**Density of AlP (zinc blende) as a function of biaxial strain in the (110) plane**

The aim here is to find the biaxial strain in the (110) plane at which AlP (zinc blende) has a density of 2.278 g/cm³, within 0.008 g/cm³. The density was calculated with PET-MAD-S 1.6 in UPET. Only the settings -1.2, 0, +1.2 and +2.4 % are accessible in these calculations.

The first run, at 0 %, gives 2.344 g/cm³. At this point the value is too high. It is known that stretching a crystal usually lowers its density. Following this, we chose +1.2 %, which gives 2.304 g/cm³. A straight line through the last two runs reaches the target at about +2.0 %. The nearest available setting is +2.4 %, which gives 2.264 g/cm³. Settings +1.2 % and +2.4 % are adjacent, and their results enclose the target of 2.278 g/cm³. Neither is close enough, however. The best available choice is +2.4 %, which gives 2.264 g/cm³. Drawing a straight line between the two results, one would expect the target near +2.0 %.